Target: a density of 4.203 g/cm³ for Si7Ge8Sn (Cm), to within 0.020 g/cm³. Variable: biaxial strain in the (100) plane. Calculations: PBE, the unnamed code. Calculations are available only at -2.4, -1.2, 0, +1.2 and +2.4 %.

Starting at −1.2 %, the value obtained is 4.160 g/cm³.

The result is too low. The next setting, −2.4 %, was taken on the side indicated by the fact that stretching a crystal usually lowers its density. It gave 4.243 g/cm³. Between the adjacent settings −2.4 % and −1.2 % the result passes the target 4.203 g/cm³, but neither value is within the tolerance. The nearest result belongs to −2.4 % and is 4.243 g/cm³. Interpolating linearly, the target would be reached at about −1.8 %.